Using VASP 6.6.1 with PBE, we search for the pressure giving Al3Ga3AsP5 (P1) a volume per atom of 20.80 Å³, within 0.03 Å³. Any run has to use one of 0, 0.5, 1, 1.5 and 2 GPa.

First, at 0 GPa: 21.29 Å³. It is known that pressure lowers the volume per atom. As the current value is too high, the search moves to 0.5 GPa and obtains 21.16 Å³.

The linear estimate from the last two runs is about 1.88 GPa. At 2 GPa, the nearest setting available, the result is 20.78 Å³. The target of 20.80 Å³ is thus met within the tolerance after three runs.